Films with (001) faces screened for a given density of states near the Fermi level

Calculations with r2SCAN+rVV10 in the unnamed plane-wave code were run one candidate at a time to find which of 14 films with (001) faces had a density of states near the Fermi level of 0.47 states/eV per atom, within 0.04 states/eV per atom. For each candidate, the mean nearest-neighbour distance was available from previous calculations. These values are listed here.

```
candidate	crystal structure	film	mean nearest-neighbour distance (Å)
Ga4Ni3(001)	C2/m	13.7 Å	2.3729
Hf2Cd(001)	I4/mmm	13.7 Å	3.0472
ThSb(001)	rock salt	9.4 Å	3.0933
Th2SnSb(001)	–	13 Å, Sn at the surface	3.1392
NiSn(001)	Pnma	8.7 Å	2.5173
Cu(001)	fcc	3.6 Å	2.4575
Hf2TiC3(001)	I4/mmm	13.5 Å	2.1888
Th2SbAs(001)	–	13 Å, As at the surface	3.0525
NiPdSiGe(001)	P2_1/m	18.0 Å	2.3438
ZrAg(001)	P4/nmm	6.5 Å	2.8723
Sr2FeO3(001)	Immm	12.4 Å	2.1576
Th2BiSb(001)	–	13 Å, Bi at the surface	3.1668
NiSi(001)	Pnma	11.0 Å	2.2576
ZrRuP(001)	Pnma	3.6 Å	2.4066
```

Earlier results for films with (001) faces showed that those with a larger mean nearest-neighbour distance mostly had a higher density of states near the Fermi level, and this guided the choice of candidates.

The search began with Th2SbAs(001). Its density of states near the Fermi level was calculated as 0.74 states/eV per atom. Since the value was too high, the next candidate had a smaller mean nearest-neighbour distance. This was Hf2Cd(001), with a mean nearest-neighbour distance of 3.0472 Å, and it gave 1.10 states/eV per atom. Against expectation from the rule of thumb, the value for Hf2Cd(001) moved away from the target, so other factors besides mean nearest-neighbour distance played a part. The search was continued. Because the last result was too high, NiSn(001), with a smaller mean nearest-neighbour distance of 2.5173 Å, was calculated next and gave 0.63 states/eV per atom. A linear estimate based on the last two results gave a mean nearest-neighbour distance of about 2.3369 Å. NiPdSiGe(001), with 2.3438 Å, came nearest of the candidates left and gave 0.34 states/eV per atom. A linear estimate from the last two results placed the target near a mean nearest-neighbour distance of 2.4216 Å. The closest remaining candidate was ZrRuP(001) (2.4066 Å), which gave 0.57 states/eV per atom. A straight line through the last two results put the target at a mean nearest-neighbour distance of about 2.3793 Å. Of the candidates left, Ga4Ni3(001) came nearest, at 2.3729 Å, and it gave 0.47 states/eV per atom. With this result close enough to 0.47 states/eV per atom, the search among the crystals was complete.